Screening crystals of 5 elements for a chosen value of the minimum direct gap

The question here is which of 11 crystals of 5 elements has a minimum direct gap of 4.437 eV, within 0.200 eV. The minimum direct gap is calculated for one candidate at a time with TPSS in VASP. The crystal structures had been relaxed beforehand with PBEsol.

Listed below is the mean atomic mass of each candidate, which is already known.

| candidate | structure | mean atomic mass (u) |
|---|---|---|
| La2YScBe4O10 | P1 | 34 |
| Rb2BaMgP2O8 | P-3m1 | 37 |
| K2BaMgP2O8 | P-3m1 | 31 |
| MgCdGeSnO6 | R3 | 42 |
| BaNa2MgP2O8 | P-3m1 | 28 |
| CsRbAl2BrCl5 | Imm2 | 53 |
| Mg2Zn2SiGeO8 | Cm | 29 |
| Rb2LuYMg8Sb8 | C2/m | 80 |
| MgZnGeSnO6 | R3 | 38 |
| CsRbIn2BrCl5 | Imm2 | 71 |
| BaLi2MgP2O8 | P-3m1 | 26 |

As earlier results for crystals of 5 elements show, those with a higher mean atomic mass tend to have a smaller minimum direct gap, which serves as a guide in choosing candidates.

With CsRbAl2BrCl5 as the first candidate, the result is 2.236 eV. Next comes K2BaMgP2O8, chosen for its lower mean atomic mass of 31 u because the last result was too low, and it yields 5.886 eV. With the value too high, MgCdGeSnO6 follows, having a higher mean atomic mass of 42 u. It gives 2.212 eV. Linear estimation from the last two results gives a mean atomic mass of about 35 u. Of the remaining crystals, La2YScBe4O10, at 34 u, lies nearest, and it yields 4.451 eV. This crystal is therefore the one that was sought.